Finding the share of As replaced by P that gives AlInAs2 (P-4m2) a target mean nearest-neighbour distance

Here we search for the share of As replaced by P that brings the mean nearest-neighbour distance of AlInAs2 (P-4m2) to 2.419 Å within 0.004 Å, using r2SCAN+D3(BJ)-ATM in the unnamed plane-wave code. We can only run the calculation at the following settings: 0, 25, 50, 75 and 100 %.

At 50 %, the starting point, the result is 2.447 Å.
The value is above the target, but one run does not show the direction. So we try 0 %, which gives 2.505 Å.
Drawing a straight line through the last two points, we expect the target at about 74 %. At 75 %, the nearest setting we can use, the result is 2.429 Å.
The direction was right, the step too short. At 100 %, further on, the result is 2.418 Å.
Since this lies within the tolerance, we stop here.